Our question is simple to state: what share of Pt replaced by Au brings the lattice parameter c of HgPt2Se3 (P-3m1) to 5.2980 Å, to within 0.0050 Å? Calculations with r2SCAN in the unnamed plane-wave code will tell us. Runs are available at 0, 8.33, 12.5 and 25 % and at no other settings.

The first run, at 12.5 %, gives 5.3613 Å. The value is above the target, but a single run does not show the direction. A second run at 25 % gives 5.2961 Å. We are now close enough to the target of 5.2980 Å, and the search is complete after two runs.